# Selection from crystals of space group C2/m by band gap

The search covers 13 crystals of space group C2/m, with a target band gap of 2.43 eV and a tolerance of 0.10 eV. The band gap of one candidate at a time is calculated with HSE06 in VASP. All structures were relaxed with r2SCAN before these calculations.

Each candidate is listed below with its mean atomic mass, which is already known.

```
candidate,mean atomic mass (u)
LuScTi2O7,38.88
Mg2ZnCdSe4,67.79
Pt2WSnS8,79.10
YSc4AlIn2N8,39.84
Ag3BiTe4,130.37
Cu3BiTe4,113.75
Au3BiTe4,163.79
GaInS3,56.14
Cs8TeSeS2,111.16
Sc3AlIn2N6,39.63
MgZn3W4N8,66.74
YSc2AlInN5,39.07
Sn2Pb3Se2S3,111.31
```

In earlier results for crystals of space group C2/m, the band gap is mostly smaller when the mean atomic mass is higher. This relation is used to select the next candidate. Candidate 1 is Pt2WSnS8, and the result is 0.00 eV. The result is too low. The next candidate, LuScTi2O7, has a lower mean atomic mass (38.88 u) and gives 5.41 eV. Linear estimation from the last two results places the target near a mean atomic mass of 61.03 u. The closest remaining candidate is GaInS3, at 56.14 u, which gives 1.87 eV. Since the value falls short of the target, a crystal with a lower mean atomic mass is chosen next. This is Sc3AlIn2N6, at 39.63 u, which gives 2.47 eV. This matches the target within the tolerance, so this crystal is the one sought.